Using PBE in VASP, we calculate the volume per atom of 15 crystals of space group Fmmm one at a time until one reaches 15.73 Å³, within 0.70 Å³. For every candidate, the mean atomic mass is known in advance and is given in the following table.

```
candidate      mean atomic mass (u)
Y3Ni8B6                          47
La2Mn5C4                         55
Sm3Fe4Ru4B6                      67
Y3Fe4Os4C6                       78
GaInTeSe                         98
MnFeB                            41
Ca2Cr2Rh3C4                      49
ZrTi2Sn2Pb2                     120
NbMo4                            95
La3Ni8B4C2                       56
WMo4                            114
CsSnPbBr5                       107
Dy2Mn4Ni13Si9                    56
ScCoSi                           44
In2Fe2Rh2Pb3                    130
```

Earlier results give a useful pointer here: among crystals of space group Fmmm, those with a higher mean atomic mass tend, in most cases, to have a larger volume per atom as well. The first candidate is Dy2Mn4Ni13Si9, and its volume per atom comes out as 12.59 Å³. That falls short of the target, which points to a higher mean atomic mass. The next candidate is Sm3Fe4Ru4B6 (67 u), and it yields 13.01 Å³. Being below the target, this result leads us to Y3Fe4Os4C6, which has a higher mean atomic mass of 78 u. The calculation returns 12.16 Å³. The result for Y3Fe4Os4C6 moved away from the target, against the rule of thumb, so the mean atomic mass is evidently not all that matters. The search continues. As the value is too low, the next candidate should have a higher mean atomic mass. For GaInTeSe, with 98 u, the calculation gives 29.37 Å³. As the value is too high, the next candidate should have a lower mean atomic mass. For NbMo4, with 95 u, the calculation gives 16.20 Å³. This crystal is therefore the one being looked for, and the search stops.